The target is a band gap of 1.700 eV for Ba2TeO (P3m1), with a tolerance of 0.020 eV. We vary the pressure and compute each setting with HSE06@PBE in GPAW 26.7.0. A relaxation with PBE precedes these calculations and fixes the structures. The setup permits runs at 0, 1.5, 3 and 4.5 GPa. No intermediate or further settings enter the calculation.

Starting at 0 GPa, we find 1.962 eV. With the first setting at the edge of the range and its value too high, the search has only one direction to go. It proceeds to 3 GPa, which gives 1.693 eV. The result meets the target of 1.700 eV within the tolerance, so the search stops here. An interpolation between the runs gives 1.700 eV at roughly 2.92 GPa.